We want the biaxial strain in the (100) plane at which the Fermi velocity of Al2CuIr (P4/mmm) comes to 5.50 ×10⁵ m/s, give or take 0.05 ×10⁵ m/s, and we are finding it with PBE in VASP 6.6.1. We can carry out the calculations at -3, -2, -1 and 0 %, and at no other settings.

We started at -1 % and got 6.21 ×10⁵ m/s. That is too high, and one run doesn't tell us which way to go, so we tried -3 % next. It gives 5.50 ×10⁵ m/s. We are now within the tolerance of the target, so no further runs are needed. In total the search took two runs.